### The pressure that gives BaMnSb2 (I4/mmm) a chosen lattice parameter a

The search varies the pressure until the lattice parameter a of BaMnSb2 (I4/mmm) matches 4.325 Å within 0.005 Å, using PBEsol in VASP 6.6.1. Runs are possible at 0, 1, 2, 3 and 4 GPa only.

At 0 GPa, the first calculation gives 4.377 Å. The current value is too high. It is known that pressure usually shortens the lattice parameters. This points the search to 2 GPa, and the run there gives 4.328 Å. With this result inside the tolerance, the search concludes after two runs.